At which strain along [100] under uniaxial stress does the maximum zone-centre phonon frequency without LO shift of Al2Ru (Fddd) reach 475.63 cm⁻¹, within 0.90 cm⁻¹? We answer this with PET-MAD-S 1.6 calculations in UPET 0.3.1. Only the settings -2, -1, 0, +1 and +2 % are available, so the search is limited to these values.

First setting: -1 %. Result: 470.46 cm⁻¹.

Since the value is too low and one run cannot tell the direction, we also run at 0 %. The result is 465.70 cm⁻¹.

A linear estimate based on the last two runs gives -2.1 %. Next is -2 %, the closest available setting, with a result of 475.63 cm⁻¹.

That is within the tolerance, and the search ends after three runs.